To find a crystal among 10 crystals of space group Pm whose transverse speed of sound equals 4.85 km/s within 0.04 km/s, we calculated the transverse speed of sound candidate by candidate using PET-OMat-S in UPET 0.3.1. As a guide to the search, the table below lists the mean atomic mass of each candidate, which is already known.

| candidate | mean atomic mass (u) |
|---|---|
| Ti3IrSi4 | 56 |
| Ti4Nb4Si5Ge3 | 58 |
| VPd3Pt2Si3 | 94 |
| Al2GaInSb3As | 85 |
| Y3Sc4AlN8 | 37 |
| HfTi2Ni2Si3 | 59 |
| V3Ni4Si | 52 |
| CoNi2IrSi4 | 60 |
| TaNi6Ir2Si3 | 83 |
| Ni3RuSi2Ge2 | 60 |

Earlier results for crystals of space group Pm show that those with a higher mean atomic mass mostly have a lower transverse speed of sound, and this trend guided the choice among the candidates.

The initial calculation, for CoNi2IrSi4, gives 3.00 km/s. As the value lies below the target, the search continued with Y3Sc4AlN8, which has a lower mean atomic mass of 37 u and gives 4.85 km/s. This candidate is accordingly the crystal in question, which brought the search to an end.